Finding the pressure that gives H4C9N2O (C2/m) a chosen minimum direct gap

The aim here is a minimum direct gap of 1.386 eV for H4C9N2O (C2/m), to within 0.007 eV, by adjusting the pressure. Each trial is a calculation with SG4 in VASP. The crystal structures used here had been relaxed beforehand with a different method, HSE06+D3. The calculations can only be carried out at a fixed set of settings, namely 0, 0.5, 1, 1.5 and 2 GPa.

Starting at 0 GPa, the calculation returns 1.425 eV.

The first run already used a setting at one end of the available range, and its result came out too high. That leaves only settings on one side to try, so the next run uses 0.5 GPa. It gives 1.383 eV.

The value now falls within the accepted range around the target, so the search is complete after two runs.